Calculations with MACE-MPA-0 in MACE 0.3.16, one candidate at a time, look for a shear modulus of 68.72 GPa within 4.00 GPa among 15 crystals that contain oxygen.

Earlier calculations give the volume per atom of each candidate:

```
candidate     structure  volume per atom (Å³)
LuY2ScO6             R3                  13.7
SrCdSn2O6            R3                  14.4
Ge4SN4O              Cm                  14.8
Rb2K2Br2O        I4/mmm                  34.4
ScFeBi2O6            R3                  13.7
Ba2LaInCu2O7       Pmm2                  15.4
SiGe2SnO8          Imm2                  10.0
MnSnO3              R3c                  12.4
BaCaNb2O6          P4mm                  13.9
Nd2AlGaO6           R-3                  11.3
Rb2TaNbO6        P4/mmm                  13.7
CsRbCl2O6           R3m                  21.0
In4PIO4            C2/m                  19.6
MgFeS2O8           Amm2                  12.0
HgPt3O6            Cmmm                  12.4
```

The search is guided by earlier results for crystals that contain oxygen: where the volume per atom is larger, the shear modulus is mostly lower.

Starting with BaCaNb2O6: shear modulus 64.22 GPa. Since the target is undershot, the next candidate is ScFeBi2O6, whose volume per atom is smaller at 13.7 Å³, and it returns 42.57 GPa. The result for ScFeBi2O6 runs against the rule of thumb, showing that more than volume per atom matters. The search continues. Since the result falls short, the next pick has a smaller volume per atom: SiGe2SnO8 at 10.0 Å³, yielding 121.50 GPa. The result is too high, which points to a larger volume per atom. The next candidate is therefore MnSnO3, with a volume per atom of 12.4 Å³, and it gives 66.79 GPa. Match found after four runs: this crystal meets 68.72 GPa within tolerance.